In search of the right strain along [0001] under uniaxial stress: the volume per atom of Ga2CS (R3m)

For Ga2CS (R3m), I searched for the strain along [0001] under uniaxial stress that sets its volume per atom to 16.503 Å³, within 0.020 Å³, using MS2 in GPAW. Only the following settings could be computed: -2, -1, 0, +1 and +2 %.

I began with 0 %, which gives 16.385 Å³.

So far the value was too low. It is well established that stretching a crystal usually gives it more volume, so the next setting to try was +1 %, and it gave 16.509 Å³.

Since this is within the tolerance, there was no need for another run.

Between the runs, an interpolation puts the exact value of 16.503 Å³ at roughly +0.95 %.